Here the candidates are 14 crystals that contain magnesium, and the target is a band gap of 2.848 eV within 0.100 eV. We compute it with PBE in CP2K 2026.2 for one crystal at a time.

Earlier calculations give the mean nearest-neighbour distance of each candidate, as listed in the table below.

```
candidate	structure	mean nearest-neighbour distance (Å)
MgZrAs2	R-3m	2.77
MgSi2	R-3m	2.56
Li2MgPbAsPO8	P3	1.80
MgAg	CsCl type	2.90
MgV2O6	C2/m	1.75
Mg3SbAs	Pmm2	2.77
MgTi2O5	Cmcm	1.90
CaMgS2	R-3m	2.70
Mg2Sn	antifluorite	2.96
MgNi3C	Pm-3m	2.07
Li2MgGe2Pb	R3m	2.75
MgTi2GeO6	R3	1.95
Mg2PbSe3	P-3m1	2.86
MgGeAsP	I2_12_12_1	2.45
```

In earlier work on crystals that contain magnesium, crystals with a larger mean nearest-neighbour distance mostly had a smaller band gap. We rely on this trend, within crystals that contain magnesium, to pick the next candidate.

For Mg3SbAs, the first crystal we calculate, the band gap is 0.149 eV. With the value too low, the next choice is MgTi2O5, which has a smaller mean nearest-neighbour distance of 1.90 Å and gives 2.793 eV. We have found the crystal we were looking for, after two runs.